### Determination of the pressure that yields a prescribed volume per atom in KCoF3 (P4/mmm)

For KCoF3 (P4/mmm), the pressure giving a volume per atom of 12.69 Å³ within 0.04 Å³ is searched for, using PBEsol as implemented in GPAW. The settings considered here are restricted to 0, 1.5, 3, 4.5 and 6 GPa.

An initial run is made at 0 GPa and results in 13.09 Å³.

It is known that pressure lowers the volume per atom. With the current value too high, the calculation was therefore repeated at 3 GPa, which yielded 12.67 Å³. The result is therefore sufficiently close to the target of 12.69 Å³, and no further runs were needed.